This exercise finds the strain along [11-20] under uniaxial stress giving GaInSb2 (P3m1) a density of 5.718 g/cm³, within 0.008 g/cm³. All runs are PBEsol calculations in VASP. Only the settings -3.6, -2.4, -1.2 and 0 % are available for runs.

The search begins at 0 %, with a result of 5.628 g/cm³. The value so far is too low. Since stretching a crystal usually lowers its density, the next run uses −2.4 %. It gives 5.697 g/cm³. The last two runs define a line that meets the target near −3.1 %. Running at −3.6 %, the nearest setting, gives 5.735 g/cm³. The target of 5.718 g/cm³ falls between the results for −3.6 % and −2.4 %. These are neighbouring settings, and no setting between them is available. Neither result is close enough. The nearest is −3.6 %, with 5.735 g/cm³, and a straight line between the two results reaches the target at roughly −3.1 %.

The following table summarizes every run in the order in which it was performed.

```json
[
  {"strain (%)": 0, "density (g/cm³)": 5.628},
  {"strain (%)": -2.4, "density (g/cm³)": 5.697},
  {"strain (%)": -3.6, "density (g/cm³)": 5.735}
]
```